GaAs (zinc blende): choice of biaxial strain in the (001) plane for a target volume per atom

The target is a volume per atom of 24.3 Å³ for GaAs (zinc blende), with a tolerance of 0.1 Å³. The setting varied is biaxial strain in the (001) plane. Each run is a PBE calculation in VASP 6.6.1. Calculations can be run at -2, -1, 0, +1 and +2 % and at no other settings.

Starting at 0 % gives a value of 23.7 Å³.

The last result was too low. The choice of the next setting follows from the fact that stretching a crystal usually gives it more volume. That setting is +1 %. It yields 24.0 Å³.

The next setting comes from a straight line through the last two runs, which gives about +2.0 %. The nearest available choice is +2 %. The run there gives 24.3 Å³.

That is within the allowed distance from 24.3 Å³. The search is complete.